## Search over pressure for a given band gap of HgS (P3_221)

This part of the data set records a search for the pressure that brings the band gap of HgS (P3_221) to 1.245 eV, to within 0.020 eV, using calculations with optPBE-vdW in VASP. Because runs are possible only at 0, 0.5, 1, 1.5 and 2 GPa, any setting outside this list lies beyond what the data set can address.

The search begins at 0 GPa, where the result is 1.416 eV. The search began at one end of the settings, where the result turned out too high. Only one direction was left open after that, and the following run, at 0.5 GPa, gave 1.324 eV. A linear estimate from the last two runs places the target near 0.93 GPa, so the next run is made at the nearest available setting, 1 GPa. It yields 1.243 eV. The result falls within the tolerance around the target 1.245 eV, which ended the search after three runs.